Among 13 point defects in crystals that contain arsenic, we look for a change in volume per atom of 1.166 %, allowing 0.100 %. Candidates are calculated one after another with MACE-MPA-0 in MACE 0.3.16.

From earlier calculations, the candidates have the following values of distance to the site's neighbours.

```json
[
  {"candidate": "Al3SbAsP", "crystal structure": "P3m1", "defect": "8.33% Si", "mean distance to neighbours (Å)": 2.50},
  {"candidate": "Al4Ga4As3P5", "crystal structure": "Cm", "defect": "C-doped, cell of 32 atoms", "mean distance to neighbours (Å)": 2.06},
  {"candidate": "Mg2Si2AsP3", "crystal structure": "C2", "defect": "6.67% S", "mean distance to neighbours (Å)": 2.47},
  {"candidate": "Ga2InAs2P", "crystal structure": "P3m1", "defect": "5.56% Si", "mean distance to neighbours (Å)": 2.40},
  {"candidate": "Be2SiGeAs4", "crystal structure": "I-4", "defect": "Te-doped, cell of 32 atoms", "mean distance to neighbours (Å)": 2.55},
  {"candidate": "AlInAsP", "crystal structure": "Pmn2_1", "defect": "25% Sn", "mean distance to neighbours (Å)": 2.61},
  {"candidate": "ScBAs2", "crystal structure": "Cm", "defect": "Sn-doped, cell of 36 atoms", "mean distance to neighbours (Å)": 3.13},
  {"candidate": "AlGa7As8", "crystal structure": "Pm", "defect": "Te-doped, cell of 32 atoms", "mean distance to neighbours (Å)": 2.71},
  {"candidate": "CdSnAs2", "crystal structure": "R-3m", "defect": "Ga-doped, cell of 28 atoms", "mean distance to neighbours (Å)": 2.68},
  {"candidate": "Al6SbAs4P", "crystal structure": "C222", "defect": "6.25% Te", "mean distance to neighbours (Å)": 2.71},
  {"candidate": "Fe2As", "crystal structure": "P4/nmm", "defect": "25% Ge", "mean distance to neighbours (Å)": 2.50},
  {"candidate": "GaIn3As4", "crystal structure": "P-43m", "defect": "Pb-doped, cell of 32 atoms", "mean distance to neighbours (Å)": 2.78},
  {"candidate": "Ga2In2SbAs3", "crystal structure": "Pm", "defect": "Zn-doped, cell of 32 atoms", "mean distance to neighbours (Å)": 2.55}
]
```

In earlier results for point defects in crystals that contain arsenic, candidates with a larger distance to the site's neighbours were mostly those with a larger change in volume per atom. This informs which one we try next.

AlInAsP with 25% Sn comes first, and its change in volume per atom is −0.431 %. The result is below the target. Next is Te-doped AlGa7As8, with a larger distance to the site's neighbours of 2.71 Å, giving 1.223 %. That matches the target of 1.166 %, so this is the crystal sought.